At which biaxial strain in the (001) plane does the density of ZrTiPb2O6 (P4mm) come to 7.561 g/cm³? The answer is found by calculations with PBE in Quantum ESPRESSO 7.5. A deviation of up to 0.005 g/cm³ is accepted. Only the settings 0, +0.5, +1 and +1.5 % are available for runs.

The first run is at 0 %. It gives 7.508 g/cm³. The first run used the setting at one end of the range, and its value is too low. Only settings on one side of it remain. The next run uses +1 %. It gives 7.590 g/cm³.

A linear estimate from the last two runs puts the target near +0.65 %. The closest setting that can be used is +0.5 %. It gives 7.564 g/cm³. This value lies within the tolerance. The search is complete after three runs.

The table below lists all runs described above, in the order in which they were made.

\begin{tabular}{lr}
\hline
strain (\%) & density (g/cm³) \\
\hline
0 & 7.508 \\
1 & 7.590 \\
0.5 & 7.564 \\
\hline
\end{tabular}